For B3PN2 (Cm), the strain along [010] under uniaxial stress that brings the transverse strain to 0.158 % within 0.030 % was sought through calculations with PBEsol in VASP 6.6.1. The settings available for the runs are limited to -2.4, -1.2, +1.2 and +2.4 %.

At -2.4 %, the first calculation yielded 0.271 %. The result up to this point was too high. This, together with the fact that a crystal that is stretched in one direction usually shrinks across it, led to +1.2 % being calculated next, and -0.137 % was obtained. According to a straight line through the two latest results, the target lies at about -1.4 %. At -1.2 %, the nearest possible setting, 0.137 % was obtained. This result is within the tolerance, so the search was concluded.